The question is which of 13 crystals that contain manganese reaches a formation energy of -1.995 eV/atom, with a tolerance of 0.060 eV/atom. PBE calculations in GPAW test one candidate at a time.

The table gives the mean atomic mass, already known, for every candidate.

```json
[
  {"candidate": "MnP4 (P-1)", "mean atomic mass (u)": 36},
  {"candidate": "MnPdPt2 (P4mm)", "mean atomic mass (u)": 138},
  {"candidate": "Mn3Zn2Cr3C2 (P4mm)", "mean atomic mass (u)": 48},
  {"candidate": "Mn3S4 (Fd-3m)", "mean atomic mass (u)": 42},
  {"candidate": "Mn3FeGe4 (R3)", "mean atomic mass (u)": 64},
  {"candidate": "MnAlFe2 (Heusler)", "mean atomic mass (u)": 48},
  {"candidate": "MnCoF4 (Cmm2)", "mean atomic mass (u)": 32},
  {"candidate": "MnCd3 (P4/mmm)", "mean atomic mass (u)": 98},
  {"candidate": "YMn2Ge2C (P4/mmm)", "mean atomic mass (u)": 59},
  {"candidate": "Mn2NiSnO6 (R3)", "mean atomic mass (u)": 38},
  {"candidate": "MnWAs (P4/nmm)", "mean atomic mass (u)": 105},
  {"candidate": "Mn6GePb (P4/mmm)", "mean atomic mass (u)": 76},
  {"candidate": "MnZnNiSn (P4mm)", "mean atomic mass (u)": 74}
]
```

For crystals that contain manganese, earlier results show that the formation energy is mostly higher when the mean atomic mass is higher, so the next candidate is chosen with that in mind.

1. The first calculation, for MnPdPt2, gives -0.151 eV/atom.
2. That lies above the target. Choosing a lower mean atomic mass leads to Mn3Zn2Cr3C2, at 48 u, which gives 0.054 eV/atom.
3. Mn3Zn2Cr3C2 goes the wrong way, which shows that mean atomic mass is not all that matters. The search continues from here. Since the value is too high, MnCoF4 follows, with its lower mean atomic mass of 32 u. The result is -1.989 eV/atom.

It is therefore the crystal that was sought, and no further candidates need checking.